# Finding the pressure that gives Ga3As2P (P3m1) the wanted minimum direct gap

The target was a minimum direct gap of 1.323 eV for Ga3As2P (P3m1), with a tolerance of 0.010 eV, and the setting to find was the pressure. All runs used GLLB-SC in GPAW 26.7.0. All structures had been relaxed with PBE first, and the calculations here were done on those. The set of settings open to calculation was 0, 2, 4 and 6 GPa, and nothing else.

I started at 0 GPa, which gave 1.058 eV.

The result from the first run, made at an end setting, was too low. Because no setting existed past that end, the search could only continue in one direction, and 4 GPa gave 1.259 eV.

From a linear estimate based on the last two runs, the target lay at about 5.3 GPa. I used 6 GPa, the nearest setting available, and got 1.319 eV.

That matched the target of 1.323 eV within the tolerance, so I stopped.